Search over strain along [001] under uniaxial stress for the band gap of MgZn5S6 (Cm)

Target: a band gap of 3.285 eV for MgZn5S6 (Cm), within 0.006 eV. Setting varied: strain along [001] under uniaxial stress. Method: HSE06@PBE in GPAW. The crystal structures were relaxed with PBE before these calculations. Values are available at 0, +1, +2 and +3 %. Other settings have no entries.

At 0 %, the first run gives 3.325 eV.

The first run used a setting at one end of the range. Its result was too high. Only settings on one side are left. The next run uses +1 % and gives 3.288 eV.

The target is met within the tolerance. The search ends after two runs.